The question is which of 12 crystals of two elements has a quasiparticle mass enhancement of 1.26, within 0.02. I calculated candidates one at a time using PBEsol+DMFT in w2dynamics. The crystal structures were relaxed with r2SCAN before these calculations. The calculations assume a paramagnet at 600 K.

From earlier calculations I have the maximum lasting d-shell moment for every candidate:

```
candidate    structure  max. lasting moment of a d shell (μB)
CuS        zinc blende                                    0.0
TaPd              R-3m                                    0.0
CoN        zinc blende                                    0.3
CoGe2           rutile                                    0.2
Ti2Pd           I4/mmm                                    0.1
FeSn2           I4/mcm                                    1.5
Mn2Al           I4/mmm                                    0.4
Pd2W            I4/mmm                                    0.0
Ta3Mo2            R-3m                                    0.0
V7Ir            I4/mmm                                    0.3
FeSi2         fluorite                                    0.3
Ta3Ru            Fm-3m                                    0.1
```

The choice follows a trend seen earlier among crystals of two elements, where a larger maximum lasting d-shell moment mostly goes with a larger quasiparticle mass enhancement.

First candidate: Ti2Pd, with 1.18. Too low. I moved to CoGe2, whose maximum lasting d-shell moment is larger at 0.2 μB, and got 1.26. This is the crystal I was looking for, so the search ends here.